Let's find, for BN (P6_3/mmc), the biaxial strain in the (0001) plane at which the volume per atom is 8.75 Å³, allowing 0.02 Å³ either way. The calculations are done with LDA in VASP. Before guessing, remember that the setting can only be -1, -0.5, 0, +0.5 and +1 %, because those are the runs we are able to do.

We start at −1 % and get 8.47 Å³. Here is the reasoning. The value is too low, and stretching a crystal usually gives it more volume. Following that, we pick 0 % and get 8.66 Å³.

A straight line through the last two runs hits the target at about +0.47 %. The nearest available setting is +0.5 %, and there we get 8.75 Å³. Close enough to 8.75 Å³, and the search ends after three runs.